For GaAs (zinc blende), we search for the shear strain between [110] and [001] that gives a mean nearest-neighbour distance of 2.4783 Å within 0.0006 Å, calculating each setting with PBE+D3 in SIESTA 5.4.2. Keep in mind that calculations are available only at 0, +0.75, +1.5 and +2.25 %, so the answer has to be one of these settings.

The first run, at 0 %, gives 2.4896 Å.

Result of the first run, at an extreme setting: too high. Settings on one side are therefore excluded, and +0.75 % is run next. It gives 2.4858 Å.

From the last two runs, a linear estimate gives roughly +2.23 %. The closest available choice is +2.25 %, where we find 2.4783 Å.

That is close enough to the target of 2.4783 Å, and the search ends after three runs.